We want to find the biaxial strain in the (0001) plane at which the mean nearest-neighbour distance of Nb2AsC (P6_3/mmc) comes to 2.337 Å, to within 0.001 Å, using PBEsol calculations in VASP. We can run the calculation at -1.5, -0.75, 0, +0.75 and +1.5 %, but not at settings between these values.

The search begins at 0 %, with a result of 2.323 Å. Our current value was too low. Physics helps here: stretching a crystal usually moves its atoms apart. That fixes the side of the next setting, +0.75 %, and the run there gave 2.329 Å.

Taking a straight line through the last two runs, we expect the target near +1.75 %. The run at +1.5 %, the nearest setting available, gives 2.336 Å. This lies close enough to the target value of 2.337 Å, so no further runs are needed.